The question here is at which strain along [100] under uniaxial stress the transverse strain of TiTaWMo (Pmmn) reaches −0.983 %, within 0.100 %. We answer it with r2SCAN calculations in VASP. We were able to run the calculations at -3, -1.5, +1.5 and +3 %, and at no other settings.

The first run, at −1.5 %, gives 0.537 %.

With the value too high, the choice of the next setting follows from the fact that a crystal that is stretched in one direction usually shrinks across it. Accordingly, +3 % is tried next, and it yields −0.984 %. The result is close enough to the target of −0.983 %, and the search stops after two runs.